At what biaxial strain in the (010) plane does the minimum optical phonon frequency of GeSnO4 (Cmmm) come to 42 cm⁻¹, within a tolerance of 5 cm⁻¹? This is settled by calculations at the PBE level in VASP 6.6.1. Calculations are, however, available only at -3, -1.5, 0, +1.5 and +3 %, so the answer must be drawn from these settings alone.

The first run, at 0 %, gives 120 cm⁻¹. The value exceeds the target. Since one run alone does not reveal the direction of change, a further calculation is performed at +3 %, yielding 145 cm⁻¹. Since the previous step led away from the target, the setting is taken to -1.5 % on the other side, where the result is 95 cm⁻¹. Continuing in the same direction to -3 %, one obtains 45 cm⁻¹. This falls within the tolerance, and the search concludes after four runs.